At which pressure does CdCu2SiSe2S2 (Fmm2) reach a lattice parameter a of 7.7480 Å, within 0.0030 Å? We answer this with PBEsol+D3 calculations in SIESTA 5.4.2. We can run at 0, 0.5, 1 and 2 GPa only.

The first run, at 0 GPa, gives 7.8009 Å.
So far the result is too high. Given that pressure usually shortens the lattice parameters, 0.5 GPa is the natural next step, and it gives 7.7867 Å.
A straight line through the last two runs reaches the target at about 1.86 GPa. The nearest available setting is 2 GPa, which gives 7.7494 Å.
This lies within the tolerance of the target, so the search ends after three runs.